**A search for a given band gap among crystals that contain sulfur**

In this exercise, the band gap of 9 crystals that contain sulfur is calculated one at a time with G0W0@PBEsol in VASP 6.6.1 until one comes within 0.04 eV of 1.16 eV. The crystal structures were relaxed beforehand with r2SCAN+D3(BJ), a different method from the one used for these values.

Below, the known mean atomic mass of each candidate is listed:

| candidate | structure | mean atomic mass (u) |
|---|---|---|
| Mo4TeSe3S4 | Pm | 73.05 |
| H3C4S | P2_1/c | 10.39 |
| ZrSeS | P6_3mc | 67.42 |
| BiSbS3 | C2/m | 85.38 |
| Ga2SeS | P-6m2 | 62.62 |
| TiPtS4 | P2/m | 61.86 |
| ZrHf4S10 | C2/m | 75.05 |
| W4TeSe3S4 | Pm | 102.34 |
| W2Mo2TeSe3S4 | Pm | 87.69 |

The choice is guided by earlier results for crystals that contain sulfur, where a smaller band gap is mostly found together with a higher mean atomic mass.

1. Starting with TiPtS4, the result is 1.28 eV.
2. The result is too high, so the search moves to a higher mean atomic mass. For Ga2SeS, with 62.62 u, the value is 2.10 eV.
3. Against the rule of thumb, Ga2SeS takes the result further from the target. Clearly mean atomic mass is not the only factor, and the search continues. With the value above the target, BiSbS3 is chosen for its higher mean atomic mass of 85.38 u. It yields 1.43 eV.
4. From a linear estimate based on the last two results, the target lies near a mean atomic mass of 94.55 u. We take W2Mo2TeSe3S4 (87.69 u) and get 1.15 eV.

This crystal matches the target of 1.16 eV within the tolerance, so it is the one we were looking for.